Goal: find the strain along [0001] under uniaxial stress that brings the volume per atom of BaTiO3 (R3m) to 13.42 Å³ within 0.02 Å³, using PBE calculations in VASP. My runs are limited to -2, -1, 0, +1 and +2 %.

My first setting was 0 %, which gives 13.54 Å³.

The value so far is too high. Since stretching a crystal usually gives it more volume, I moved to -1 %, which gave 13.43 Å³.

The result is within tolerance of the target, so no further runs are needed. Total: two runs.